# Determination of the strain along [100] under uniaxial stress at which BaZr2PbO6 (P4/mmm) attains a target mean nearest-neighbour distance

The strain along [100] under uniaxial stress at which the mean nearest-neighbour distance of BaZr2PbO6 (P4/mmm) reaches 2.2614 Å, within 0.0001 Å, was sought by calculations at the r2SCAN level with VASP. For this search, computations are limited to the settings -2, -1, 0, +1 and +2 %.

A first calculation was made at 0 %, yielding 2.2600 Å.

So far the result is too low. It is known that stretching a crystal usually moves its atoms apart. Accordingly, +2 % is chosen as the next setting, and 2.2613 Å is obtained. This lies within the tolerance, and the search is ended.